**Which of the crystals of space group P3m1 that contain carbon has the formation energy we need**

I went looking among 11 crystals of space group P3m1 that contain carbon for one with a formation energy of -0.3720 eV/atom (tolerance 0.0400 eV/atom), running VASP 6.6.1 with PBEsol on one candidate after another. The table below lists the volume per atom of each candidate, which I took from earlier calculations.

```json
[
  {"candidate": "Ta4GeSnC4", "volume per atom (Å³)": 15.644},
  {"candidate": "TiW3CN3", "volume per atom (Å³)": 10.078},
  {"candidate": "Si2SnPbC2", "volume per atom (Å³)": 17.248},
  {"candidate": "TaNbWC3", "volume per atom (Å³)": 10.729},
  {"candidate": "Zr3Ta3C4", "volume per atom (Å³)": 14.121},
  {"candidate": "HfTa2CN2", "volume per atom (Å³)": 10.971},
  {"candidate": "ZrSi3Ge3C", "volume per atom (Å³)": 19.610},
  {"candidate": "Pb3C5", "volume per atom (Å³)": 14.944},
  {"candidate": "Cs2Rb2CuIrC4", "volume per atom (Å³)": 26.677},
  {"candidate": "Zn3CS", "volume per atom (Å³)": 13.794},
  {"candidate": "TaV2Si3C6", "volume per atom (Å³)": 11.199}
]
```

Earlier results for crystals of space group P3m1 that contain carbon show that those with a larger volume per atom mostly have a higher formation energy, so I used that to guide my choice. I began with Pb3C5 and found a formation energy of 1.4386 eV/atom. The result exceeded the target, and a candidate with a smaller volume per atom was chosen, TaNbWC3 at 10.729 Å³. This gave -0.3808 eV/atom. That makes this the crystal I was after, matching -0.3720 eV/atom closely enough.